Which of 13 crystals of space group R3m that contain carbon has a maximum zone-centre phonon frequency without LO shift of 891.8 cm⁻¹, within 20.0 cm⁻¹? The maximum zone-centre phonon frequency without LO shift is calculated with PBE in VASP, one candidate at a time.

Earlier calculations provide the bulk modulus of all candidates. They are listed here.

```
candidate  bulk modulus (GPa)
Al2CS                      88
Ga2CS                      75
Ti2Si3C5                  185
Si3SnC4                   182
In2CS                      63
SiSnC2                    158
Si3C                       95
Al2TeC                     60
Si6SnC                     92
WSiC2                     221
Ta3C2                     270
In2TeC                     45
GeSiC2                    191
```

For crystals of space group R3m that contain carbon, earlier results link the bulk modulus to the maximum zone-centre phonon frequency without LO shift: where the bulk modulus is higher, the maximum zone-centre phonon frequency without LO shift is mostly higher. The choice of candidates follows this. The first candidate is Si3C, with a maximum zone-centre phonon frequency without LO shift of 700.7 cm⁻¹. The result falls short of the target. GeSiC2, whose bulk modulus is higher at 191 GPa, follows and gives 897.1 cm⁻¹. The crystal matches the target of 891.8 cm⁻¹. The search ends after two runs.